The question is which of 10 crystals of space group I4/mmm reaches an elastic constant C13 of 60.2 GPa within 5.0 GPa. Calculations with PBEsol in VASP 6.6.1 address one candidate at a time. Volume per atom from earlier calculations, by candidate:

\begin{tabular}{lr}
\hline
candidate & volume per atom (Å³) \\
\hline
HfAu2 & 17.86 \\
Sr2Mg3As2O2 & 18.46 \\
CsAuBr3 & 32.90 \\
Lu2InN3 & 12.86 \\
ZrAu2 & 18.24 \\
K2MgF4 & 14.71 \\
Ge3Te2Se & 24.37 \\
Au8Pt & 16.74 \\
Y2SeO2 & 17.16 \\
CaRh2Ge2 & 17.56 \\
\hline
\end{tabular}

For crystals of space group I4/mmm, earlier results indicate that elastic constants C13 mostly fall as volumes per atom rise. Candidates are chosen accordingly.

1. First candidate: ZrAu2. Its elastic constant C13 is 129.2 GPa.
2. A candidate with a larger volume per atom should bring the value down. The next one is Ge3Te2Se, whose volume per atom is 24.37 Å³, and it gives 1.3 GPa.
3. Below target. Sr2Mg3As2O2, whose volume per atom is smaller at 18.46 Å³, gives 28.0 GPa.

In total, three runs were made. The wanted volume per atom was expected between 18.24 Å³ and 18.46 Å³, judging by the results and the rule that directed the search. The untried candidates all lie outside this range. The closest result belongs to Sr2Mg3As2O2: 28.0 GPa.